### Strain along the line at right angles to a shortest lattice vector under uniaxial stress as a means to set the minimum direct gap of Bi3Sb3Te6Se2S (single layer)

At which strain along the line at right angles to a shortest lattice vector under uniaxial stress does the minimum direct gap of Bi3Sb3Te6Se2S (single layer) come to 0.98 eV, within 0.01 eV? This is answered with PBE in CP2K. The available runs are limited to 0, +1.5, +3 and +4.5 %.

The first setting is 0 %. It gives 1.20 eV. Too high a result at the end of the range leaves only one direction open. The first run gave such a result. The next run therefore uses +1.5 %. It yields 1.11 eV. A straight line through the last two runs reaches the target at about +3.7 %. The nearest setting available is +3 %. It gives 0.98 eV. The result is close enough to the target. The search took three runs.